We are looking for a crystal among 9 crystals that contain bismuth whose maximum zone-centre phonon frequency without LO shift is 262.9 cm⁻¹ to within 20.0 cm⁻¹. The maximum zone-centre phonon frequency without LO shift is calculated for one candidate after another, using MACE-MPA-0+D3(BJ) in MACE 0.3.16.

We begin with what earlier calculations tell us: the mean nearest-neighbour distance of every candidate, shown in the table below.

```
candidate          mean nearest-neighbour distance (Å)
Bi3Sb5 (R3m)                                      2.95
Ba2Ca2BiPS (I4mm)                                 2.94
NaBiO3 (R3c)                                      2.14
Tl3BiCl6 (Fm-3m)                                  2.99
Li2NbBiO6 (R-3)                                   1.99
BiSbI6 (R3)                                       3.04
CaTaBiO6 (F-43m)                                  2.08
KHf2BiO6 (Amm2)                                   2.14
BiSbTe2Se (C2/m)                                  3.00
```

A useful guide here comes from earlier results for crystals that contain bismuth. In these, a larger mean nearest-neighbour distance is mostly found together with a lower maximum zone-centre phonon frequency without LO shift, and we chose candidates accordingly.

1. The first candidate is Ba2Ca2BiPS, and its maximum zone-centre phonon frequency without LO shift comes out as 382.1 cm⁻¹.
2. That lies above the target, so we move to BiSbI6, which has a larger mean nearest-neighbour distance of 3.04 Å. The calculation gives 159.0 cm⁻¹.
3. Drawing a straight line through the last two results, we expect the target near a mean nearest-neighbour distance of 2.99 Å. The closest remaining candidate is Tl3BiCl6 (2.99 Å), which yields 275.4 cm⁻¹.

This is the crystal we were looking for, so the search ends here after three runs.